I looked for a crystal among 11 films that contain indium with a band gap of 2.2 eV, within 0.1 eV, calculating the band gap for one candidate at a time with PBEsol in GPAW 26.7.0. For reference, the candidates and their mean nearest-neighbour distance, known from earlier calculations, are:

\begin{tabular}{lrrr}
\hline
candidate & crystal structure & film & mean nearest-neighbour distance (Å) \\
\hline
AlIn2P3(100) & I-4m2 & 4.1 Å & 2.40 \\
InBAs2(11-20) & R3m & 7.6 Å & 2.19 \\
Al2InSbAs2(010) & Imm2 & 6.4 Å & 2.54 \\
InBiS3(010) & P2\_1/m & 7.7 Å & 2.50 \\
In6AsP5(010) & Cm & 6.3 Å & 2.53 \\
Al3InAs4(100) & I4/mmm & 13.4 Å & 2.59 \\
In3SbAsP(010) & Imm2 & 4.4 Å & 2.58 \\
InAs(110) & zinc blende & 6.5 Å & 2.63 \\
Al5InAs6(010) & Cm & 18.3 Å & 2.46 \\
InAuTe2(11-20) & P3m1 & 6.8 Å & 2.74 \\
AlInO3(010) & Cc & 12.1 Å & 1.81 \\
\hline
\end{tabular}

In earlier results for films that contain indium, the ones whose mean nearest-neighbour distance is larger mostly have a band gap that is smaller. This trend, which I apply only within films that contain indium, guided the choice.

The first candidate is InBAs2(11-20), whose band gap comes out as 0.5 eV. Since the result falls short of the target, the next candidate has a smaller mean nearest-neighbour distance. I took AlInO3(010) (1.81 Å) and obtained 2.1 eV. With this result, the crystal meets the target value 2.2 eV, and no further candidates were needed.